Determination of the biaxial strain in the (001) plane at which MnAg2SnS4 (I-42m) reaches a specified in-plane stress

At which biaxial strain in the (001) plane does the in-plane stress of MnAg2SnS4 (I-42m) come to -0.43 GPa, to within 0.10 GPa? Calculations with PBEsol in VASP 6.6.1 are used to answer this. Calculations are available only at the following settings: -2, -1, +1 and +2 %.

A first calculation at +1 % returns 0.49 GPa.

So far the result is too high. It is known that more stretching needs more tensile stress. The search therefore moves to -1 %, which yields -0.50 GPa. This value meets the target of -0.43 GPa within the tolerance, which concludes the search.